Target formation energy: candidates among crystals that contain cobalt

We search 10 crystals that contain cobalt for a formation energy of -0.377 eV/atom, allowing 0.020 eV/atom. The formation energy of each candidate is computed separately with r2SCAN in the unnamed code.

The table below lists the mean atomic mass of each candidate, which is already known:

| candidate | mean atomic mass (u) |
|---|---|
| Mn2FeCo2Ni7 (Pm) | 58 |
| Co3PtSi8 (C2/m) | 50 |
| CoPd2W2Si4 (P3m1) | 84 |
| Co5Rh (Pmm2) | 66 |
| CoNiSi2Ge2 (R-3m) | 53 |
| MnCoIrGe (F-43m) | 95 |
| Ta8Co (I4/mmm) | 167 |
| CoSi2 (fluorite) | 38 |
| TiAl2Co (Heusler) | 40 |
| TaAlCoNi (P4mm) | 81 |

The choice is guided by earlier results for crystals that contain cobalt: where the mean atomic mass is higher, the formation energy is mostly higher as well.

First, Ta8Co: the result is 0.009 eV/atom.

Since the value is above the target, we turn to MnCoIrGe, with a lower mean atomic mass of 95 u. It returns -0.363 eV/atom.

That meets the target of -0.377 eV/atom within the tolerance. The search ends here, after two runs.